## A target longitudinal speed of sound among crystals of space group P-6m2 that contain nitrogen

The question here is which of 14 crystals of space group P-6m2 that contain nitrogen has a longitudinal speed of sound of 8.02 km/s, within 0.08 km/s. We calculate the longitudinal speed of sound for one candidate at a time, using MACE-MPA-0 in MACE 0.3.16.

The mean atomic mass is known beforehand for all candidates and is given in the following table.

| candidate | mean atomic mass (u) |
|---|---|
| HfMoN2 | 75.6 |
| ZrHfCN | 73.9 |
| ZrTaN2 | 75.0 |
| Sc5GaN6 | 31.5 |
| Nb4MoC2N3 | 53.4 |
| Sc2GaN3 | 33.6 |
| RuMo3N4 | 55.6 |
| HfTi5N6 | 41.8 |
| Zr2HfTaN4 | 74.7 |
| ZrHfN2 | 74.4 |
| TaNb5N6 | 60.8 |
| ZrHf5N6 | 89.0 |
| Ti2TaN3 | 53.1 |
| ZrCrN2 | 42.8 |

In crystals of space group P-6m2 that contain nitrogen, as earlier results show, the longitudinal speed of sound mostly decreases as the mean atomic mass becomes higher. This served as our guide in the search.

First we calculate HfMoN2 and obtain 6.27 km/s. The result is below the target. We therefore pick Sc2GaN3, whose mean atomic mass is lower at 33.6 u, and obtain 7.39 km/s. The last result falls short, so we go to Sc5GaN6, where the mean atomic mass is lower (31.5 u). The calculation gives 7.99 km/s. This is the crystal we were looking for, so the search ends here.